# The share of In replaced by Sc at which InN (rock salt) reaches the bulk modulus I was after

At which share of In replaced by Sc does the bulk modulus of InN (rock salt) come to 194 GPa, within 1 GPa? I tried to answer this with r2SCAN calculations in VASP. I could only run the calculations at 0, 25, 50, 75 and 100 %, so the answer has to come from those settings.

I started at 0 % and got 185 GPa.

Because I had started at an extreme setting and fallen short, there was only one direction left to go. I moved to 25 % and obtained 194 GPa. That is close enough to the target of 194 GPa, so the search ends after two runs.